### Biaxial strain in the (001) plane as a control on the in-plane stress of In3Cu5O4 (C2)

To determine the biaxial strain in the (001) plane that gives In3Cu5O4 (C2) an in-plane stress of −0.280 GPa (within 0.030 GPa), I performed calculations with r2SCAN in VASP. The available data are limited to the settings -2, -1, +1 and +2 %.

A first calculation at +2 % yields 0.596 GPa.

The value so far is too high. Since more stretching needs more tensile stress, I move to −1 %, which gives −0.276 GPa.

That is close enough to −0.280 GPa, and the search is complete.